Finding the biaxial strain in the (100) plane that gives NaFeO2 (C2/m) a chosen in-plane stress

The aim here is to find the biaxial strain in the (100) plane at which NaFeO2 (C2/m) has an in-plane stress of -2.066 GPa, within 0.200 GPa. The in-plane stress was calculated with PBE in VASP 6.6.1. The setting can take only the values -1, -0.5, +0.5 and +1 %, and no other values were available for the calculations.

The first run, at +0.5 %, gives 1.005 GPa. At this point the value is too high. It is known that more stretching needs more tensile stress. Following this, we chose -1 %, which gives -2.135 GPa. That result lies within the tolerance, so the search stops after two runs. If one interpolates between the runs, -2.066 GPa is reached exactly at roughly -0.967 %.